Identifying a crystal among crystals that contain sodium with a required formation energy

Among 12 crystals that contain sodium, a crystal with a formation energy of -2.6524 eV/atom, within 0.1000 eV/atom, is sought. The candidates are calculated individually with PBE in the unnamed code. Earlier calculations provide the volume per atom for every candidate, as given in the following table.

```
candidate	structure	volume per atom (Å³)
Na2O	Pnma	13.7
NaSr2Ta3O10	P4/mmm	14.9
NaNdO2	I4_1/amd	15.5
NaAlHg2As2	Ibam	25.6
Na4MgTe2Br2	I4/mmm	28.2
NaMn2HO5	Cm	11.6
Na2CdSi	F-43m	21.1
Na2TaNbO6	P4/m	12.2
K2NaAlP2	Ibam	25.8
Na2LiCu3Cl6	P31m	22.9
Na3PSe2S2	Fmm2	23.7
Na4SiGeS4O2	Cm	21.2
```

In earlier results for crystals that contain sodium, the volume per atom and the formation energy mostly rise together, so that a larger volume per atom tends to accompany a higher formation energy. This informs the choice of candidate.

The first result, for NaSr2Ta3O10, is -2.8528 eV/atom. Being too low, the last result points to a larger volume per atom. NaNdO2, with 15.5 Å³, is calculated next and gives -2.6019 eV/atom. This crystal therefore meets the requirement, and the search concludes after two runs.